A survey of crystals of space group P3m1 that contain selenium for a prescribed elastic constant C44

Which of 9 crystals of space group P3m1 that contain selenium has an elastic constant C44 of 18 GPa, to within 1 GPa? To answer this, the elastic constant C44 is calculated with LDA in Quantum ESPRESSO 7.5 for one candidate at a time. For each candidate, the mean nearest-neighbour distance has been determined in earlier calculations. These values are collected below.

```
candidate   mean nearest-neighbour distance (Å)
BeCd2Te2Se                                2.547
ZrSeS                                     2.572
Cd2TeSe                                   2.651
ZnCd2Te2Se                                2.635
Hg2SeS                                    2.548
MgZn2Se3                                  2.427
Zn2TeSe                                   2.460
MgCd2Te2Se                                2.686
HfSeS                                     2.551
```

Previous results for crystals of space group P3m1 that contain selenium indicate that the elastic constant C44 is mostly lower where the mean nearest-neighbour distance is larger. This relation informs the selection. The first calculation, for HfSeS, gives an elastic constant C44 of 13 GPa. Since the value falls short of the target, the next candidate should have a smaller mean nearest-neighbour distance. The choice falls on MgZn2Se3 (2.427 Å), which gives 18 GPa. The result matches the target of 18 GPa, so this crystal is the one sought.